# Biaxial strain in the (11-20) plane and the mean nearest-neighbour distance of AlP (wurtzite)

The aim is to find the biaxial strain in the (11-20) plane at which the mean nearest-neighbour distance of AlP (wurtzite) reaches 2.335 Å, within 0.002 Å. This is determined by calculations with MACE-MPA-0+D3(BJ) in MACE 0.3.16. The admissible settings for a run are limited to -3.6, -2.4, -1.2 and 0 %.

The search begins at 0 %, where the result is 2.359 Å. At this stage the result was too high. It is known that stretching a crystal usually moves its atoms apart. Accordingly, the search moved to -1.2 %, where the calculated value was 2.346 Å. A linear estimate from the last two runs places the target near -2.2 %. The closest available setting is -2.4 %, which gives 2.334 Å. This result lies within the tolerance, and the search ended.